### Reaching a chosen maximum atomic spin moment in NbCrO4 (I-4m2) by adjusting share of O replaced by N

For NbCrO4 (I-4m2), we search for the share of O replaced by N that yields a maximum atomic spin moment of 2.521 μB, allowing a deviation of 0.040 μB. Each trial is a calculation with PBEsol in SIESTA. The structures used here were not relaxed with the same method but had been relaxed beforehand with r2SCAN. Runs can be made at 0, 5, 12.5 and 25 %, but not at values in between or beyond these.

At 5 %, the initial run gives a value of 2.606 μB. The result is too high, but a single run leaves the direction open. A second calculation at 25 % gives 2.011 μB.

With the target enclosed by the runs at 5 % and 25 %, the next choice is 12.5 %, between these two settings. There the result is 2.408 μB. No available setting reaches the target. The two neighbouring settings 5 % and 12.5 % bracket 2.521 μB, yet both results miss it by more than the tolerance. Of these, 5 % comes closest with 2.606 μB, and a linear interpolation places the target at about 8.2 %.